## Finding a crystal with a target formation energy among crystals of space group Cm

Among 9 crystals of space group Cm, I looked for one with a formation energy of -1.420 eV/atom (within 0.040 eV/atom), calculating candidates one by one with PBE in Quantum ESPRESSO 7.5.

The mean nearest-neighbour distance of each candidate is known from earlier calculations and is listed below.

```
candidate     mean nearest-neighbour distance (Å)
Al6As5P                                    2.4421
Pd2GeBi                                    2.7155
Nb2V2CN3                                   2.0555
ZnCdSn2O6                                  2.0484
Ni7PtSi8                                   2.3035
TiTa2CN2                                   2.0884
ZrSiN2O                                    1.7864
Al2Ga2InAs4P                               2.4636
CsRbNa2H4O4                                1.5037
```

For crystals of space group Cm, previous results indicate that the mean nearest-neighbour distance and the formation energy tend to rise together: where the mean nearest-neighbour distance is larger, the formation energy is mostly higher as well. This informs the order of candidates.

For the first candidate, Nb2V2CN3, the formation energy comes out as -0.898 eV/atom. Since the result is above the target, I chose a crystal with a smaller mean nearest-neighbour distance, namely ZrSiN2O (1.7864 Å), which gave -1.719 eV/atom. That is too low, so the next candidate should have a larger mean nearest-neighbour distance: ZnCdSn2O6, at 2.0484 Å. It gave -1.424 eV/atom. This crystal is therefore the one that was sought.